We look among 13 crystals that contain tellurium for one with a minimum direct gap of 2.812 eV, within 0.060 eV. The minimum direct gap is calculated for one candidate at a time, with WC in Quantum ESPRESSO. We used structures relaxed with r2SCAN. The mean atomic mass is known for every candidate. It is listed below.

```
candidate,mean atomic mass (u)
Pb3Te2Se (P-3m1),159.3
ZnTe (P6_3mc),96.5
Pb5Te4Se (I4/mmm),162.5
Zn5Te4Se (I-4m2),91.6
Ga2TeSeS (Cc),75.6
Pb8TeSe7 (C2/m),146.1
Al2CuAgTe4 (I-4),92.0
GeBi2Te2S2 (Cm),115.7
BaTiTe3 (P3m1),113.6
Sb2TeSeS (Cc),96.4
Ge6Te5Se (Cm),96.1
MgZn2CdTe4 (Cm),97.2
Cs2TeCl6 (Fm-3m),67.3
```

In earlier results for crystals that contain tellurium, a smaller minimum direct gap mostly comes with a higher mean atomic mass. Candidates are chosen with this in mind. We start with Sb2TeSeS. It gives 0.973 eV. Since this is too low, a crystal with a lower mean atomic mass is taken next: Cs2TeCl6, with a mean atomic mass of 67.3 u, which gives 2.818 eV. It meets the target within the tolerance. The search ends after two runs.